We seek the pressure at which the density of VGe2Sb (P3m1) reaches 6.5 g/cm³ within 0.1 g/cm³, using calculations with r2SCAN+D3(BJ) in VASP. Runs exist for 0, 2, 4 and 6 GPa and for no other setting.

The calculation at 0 GPa comes first and gives 5.9 g/cm³.
The value so far is too low. Since pressure raises the density, the next setting is 4 GPa, which gives 6.3 g/cm³.
A linear estimate from the last two runs puts the target at about 6.0 GPa. The nearest setting available is 6 GPa, which gives 6.5 g/cm³.
This lies within tolerance, so the search stops after three runs.